### BaSi2 (CdI2 type): finding the biaxial strain in the (11-20) plane that gives the wanted in-plane stress

To find the biaxial strain in the (11-20) plane at which the in-plane stress of BaSi2 (CdI2 type) comes to 1.625 GPa, give or take 0.200 GPa, I did a series of MS1 runs in VASP. Runs are possible at -1.5, -0.75, +0.75 and +1.5 % and at no other settings.

Starting at -1.5 %, I get -1.818 GPa. The result so far is too low. Since more stretching needs more tensile stress, I moved to +0.75 %, which gives 0.866 GPa. From a linear estimate over the last two runs, the target should be near +1.39 %. The nearest setting I can use is +1.5 %: 1.694 GPa. That is within the tolerance, so the search ends here.